Target: a change in volume per atom of 0.9 %, within 0.1 %. The candidates are 11 point defects in crystals that contain gallium. Their change in volume per atom is calculated one by one with PBE+D3(BJ) in VASP. Earlier calculations give the distance to the site's neighbours of each candidate. The table lists them.

| candidate | crystal structure | defect | mean distance to neighbours (Å) |
|---|---|---|---|
| Ga4TeSe3 | P3m1 | 8.33% As | 2.4339 |
| GaIn3Se4 | P3m1 | Hg-doped, cell of 32 atoms | 2.7169 |
| Ga3As2P | P3m1 | 25% Bi, +0.5% biaxial strain in the (0001) plane | 2.6564 |
| Ga2InSe3 | P3m1 | I-doped, cell of 36 atoms | 2.8335 |
| GaIn3TeSe3 | P3m1 | 8.33% As | 2.6045 |
| Ga8Se5S3 | P3m1 | 4.17% Si | 2.3779 |
| Ga4Te3Se | P3m1 | Sb-doped, cell of 32 atoms | 2.5978 |
| GaSe | P6_3/mmc | Sn-doped, cell of 32 atoms | 2.6419 |
| Ga4Te3S | P3m1 | Bi-doped, cell of 32 atoms | 2.7140 |
| GaTe | P6_3/mmc | Si-doped, cell of 32 atoms | 2.5919 |
| Ga2In2SeS3 | P3m1 | Zn-doped, +1.5% biaxial strain in the (0001) plane, cell of 32 atoms | 2.4865 |

Earlier results cover point defects in crystals that contain gallium. In them, a larger change in volume per atom usually accompanies a larger distance to the site's neighbours. That trend guides which candidate comes next.

1. First candidate: Sb-doped Ga4Te3Se. The calculation gives -1.2 %.
2. Too low. The next pick is Bi-doped Ga4Te3S, whose distance to the site's neighbours is larger, at 2.7140 Å. The result is 2.1 %.
3. A linear estimate from the last two results points to a distance to the site's neighbours near 2.6717 Å. The closest candidate left is Ga3As2P with 25% Bi, with 2.6564 Å. Its result is 3.3 %.
4. Against the rule of thumb, Ga3As2P with 25% Bi moved the value away from the target. The distance to the site's neighbours does not settle everything. The search carries on. Since the value is too high, the next choice is GaIn3TeSe3 with 8.33% As, with a smaller distance to the site's neighbours of 2.6045 Å. The result is -0.4 %.
5. Drawn straight through the last two results, the line meets the target near 2.6227 Å in distance to the site's neighbours. Sn-doped GaSe comes nearest of the rest, at 2.6419 Å. The value is 0.9 %.

That is the crystal looked for. No further candidates are needed.